Using r2SCAN in the unnamed code, we search for the biaxial strain in the (010) plane at which the band gap of Bi2SeO5 (Aem2) equals 3.58 eV within 0.01 eV. The structures used here had been relaxed with r2SCAN+D3(BJ). At present, runs can be done only at 0, +1.5, +3 and +4.5 %.

We start at +1.5 % and obtain 3.48 eV. This falls short of the target. To learn the direction, we run at +4.5 % and get 3.58 eV. The target, 3.58 eV, is met within tolerance. Search complete.